We have 12 crystals of space group Imm2 and want one with a formation energy of -3.251 eV/atom, within 0.100 eV/atom. The formation energy is calculated for one candidate at a time, with PBEsol using CP2K 2026.2. Earlier calculations already give the volume per atom of each candidate, as listed in the table below.

```
candidate  volume per atom (Å³)
CoIrRuSi6                 14.06
LaScAl2O6                 10.33
Si2SnPbC2                 18.30
CrWMo2O12                 13.80
LaLuAl2O6                 10.52
CsLiGe2                   42.32
Cd2HgSeS2                 26.47
KLiGe2                    36.29
ZnHg2Te3                  32.98
AlGa4P5                   20.42
SrCaZr2O6                 13.54
ReWMo2O12                 13.67
```

In earlier results for crystals of space group Imm2, the volume per atom and the formation energy have mostly risen together, so that a larger volume per atom usually means a higher formation energy. We follow this pattern when choosing the next candidate.

Our first choice is AlGa4P5, and its formation energy turns out to be -0.452 eV/atom.

Too high. LaScAl2O6, with a smaller volume per atom of 10.33 Å³, comes next. It yields -3.274 eV/atom.

With this result the search ends: this crystal is the one that was looked for.